Calculations with r2SCAN in the unnamed code are used to identify which of 9 point defects in crystals that contain yttrium reaches a defect formation energy of 6.520 eV, within 0.300 eV. The candidates are treated one at a time.

Previous calculations have established the outward shift of the neighbours of all the candidates, which are summarised in the table below.

```
candidate    crystal structure                                             defect  mean outward shift of neighbours (Å)
Y8C3N                     R-3m  Y vacancy (next to 2 C and 1 N), cell of 23 atoms                                 0.210
YScSi2O7                    C2          O vacancy (site 2 of 4), cell of 32 atoms                                −0.190
YSc2In2N5                 C2/m                In-on-Sc antisite, cell of 30 atoms                                 0.050
Y4Sn3                    I-43d                        Y vacancy, cell of 27 atoms                                −0.055
Y2Sc3N5                   R-3m                        Y vacancy, cell of 39 atoms                                 0.143
Y2Ti2O7                  Fd-3m                       Ti vacancy, cell of 43 atoms                                 0.178
YPdBi             half-Heusler                 Y-on-Bi antisite, cell of 24 atoms                                −0.090
YGa2N3                    P3m1         Ga vacancy (site 1 of 2), cell of 23 atoms                                 0.287
Y3Sc2Al3O12              Ia-3d                 Sc-on-Y antisite, cell of 80 atoms                                −0.065
```

Earlier results for point defects in crystals that contain yttrium show that those with a larger outward shift of the neighbours mostly also have a higher defect formation energy, and this guides the choice among the candidates. The first candidate is the Y-on-Bi antisite in YPdBi, whose defect formation energy comes out as 2.882 eV. With the value below the target, the In-on-Sc antisite in YSc2In2N5 is chosen for its larger outward shift of the neighbours of 0.050 Å. Its result is 4.468 eV. The target should lie near an outward shift of the neighbours of 0.231 Å, by a straight line through the last two results. The Y vacancy in Y8C3N has 0.210 Å, the nearest value left. The calculation gives 3.264 eV. Despite its outward shift of the neighbours, the Y vacancy in Y8C3N leaves the value further from the target than before. The guide is imperfect, and the search goes on from here. Since the value is too low, the next candidate should have a larger outward shift of the neighbours. The Ga vacancy in YGa2N3, with 0.287 Å, gives 6.716 eV. That matches the target of 6.520 eV, so this crystal is the one being looked for.